We set out to find which of 15 crystals that contain silicon has a volume per atom of 24.876 Å³, within 0.700 Å³, calculating the volume per atom with GFN1-xTB in tblite 0.8.0 for one candidate at a time. The mean atomic mass of every candidate is already known and is listed in the table below.

| candidate | mean atomic mass (u) |
|---|---|
| Si2Ge3Sn3 (Fmm2) | 78.77 |
| Si5Ge3 (C2/c) | 44.79 |
| Si7GeC8 (P3m1) | 22.83 |
| Si4GeSn3 (P3m1) | 67.64 |
| Si11Sn (Pmm2) | 35.64 |
| Si3GeSn4 (Cm) | 78.97 |
| Si5Ge2Sn3 (Cm) | 64.18 |
| Si4GePbN8 (F-43m) | 36.02 |
| NbSi3Ge2C2 (P3m1) | 43.31 |
| SiGe2Sn (R-3m) | 73.01 |
| SiC3 (Fmm2) | 16.03 |
| SiGe2Sn (I2_12_12_1) | 73.01 |
| Si2Ge3 (R3m) | 54.81 |
| Si3Sn (R3) | 50.74 |
| SiGe4C5 (Cm) | 37.87 |

Among crystals that contain silicon, a higher mean atomic mass has generally gone together with a larger volume per atom in earlier results, so the search was steered accordingly.

Our starting point was Si2Ge3Sn3, for which the calculation gave 26.592 Å³.

With the value above the target, we moved to SiGe2Sn (R-3m), whose mean atomic mass of 73.01 u is lower, and found 25.608 Å³.

A straight line through the last two results puts the target at a mean atomic mass of about 68.73 u. Of the remaining candidates, Si4GeSn3 comes nearest with 67.64 u, and it gave 26.127 Å³.

The calculation for Si4GeSn3 did not follow the rule of thumb and led away from the target, so the mean atomic mass cannot be the whole story. We pressed on with the remaining candidates. Since the value lay above the target, the next candidate was Si5Ge2Sn3, which has a lower mean atomic mass of 64.18 u, and its calculation returned 25.188 Å³.

With this result the sought crystal had been found, and no further candidates were examined.